## Matching a set minimum direct gap within crystals of four elements

The task is to find, among 10 crystals of four elements, the one with a minimum direct gap of 0.559 eV within 0.100 eV. Calculations with LDA in SIESTA treat the candidates one by one. Before these calculations, a relaxation with PBE+D3(BJ) fixed the crystal structures.

Below, the table shows the mean atomic mass of each candidate, available beforehand.

```
candidate         mean atomic mass (u)
In3TeSeS (Cm)                     97.2
W2MoSe2S4 (P3m1)                  83.3
Al2GaB3N6 (Amm2)                  20.0
Al2AsPO8 (P222)                   24.0
Mo4Te3Se2S3 (Pm)                  85.1
ZrHfSe2S2 (Cm)                    82.0
ZrSn2Se5S (P3m1)                  84.0
ScAlTeSe2 (R3m)                   71.5
WMoSe2S2 (P-6m2)                  83.6
PtSn2SeS5 (P3m1)                  74.6
```

In earlier results for crystals of four elements, the minimum direct gap is mostly smaller when the mean atomic mass is higher. The candidates are chosen with this in mind.

The first candidate is Al2AsPO8. Its minimum direct gap is 3.396 eV.

Too high. A candidate with a higher mean atomic mass follows, namely Mo4Te3Se2S3 at 85.1 u, and yields 0.926 eV.

A straight line through the last two results reaches the target at a mean atomic mass near 94.2 u. Nearest among those left is In3TeSeS (97.2 u), with a result of 0.247 eV.

The search ends without a match. The results so far and the rule that guides the search place the wanted crystal at a mean atomic mass between 85.1 u and 97.2 u, but no untried candidate falls in that range. The closest result belongs to In3TeSeS, at 0.247 eV.